Here the aim is to adjust the biaxial strain in the (010) plane until the volume per atom of HfTiW2O8 (Pmmm) comes within 0.02 Å³ of 11.69 Å³. Each run is a calculation with PBE in VASP 6.6.1. Only the settings -2.4, -1.6, -0.8 and 0 % are available for the calculations.

Our starting point is -0.8 %, which gives 11.53 Å³. The value so far is too low. We know that stretching a crystal usually gives it more volume, so the next setting to try is 0 %. It gives 11.68 Å³. This lies within the tolerance, and we stop the search at this point.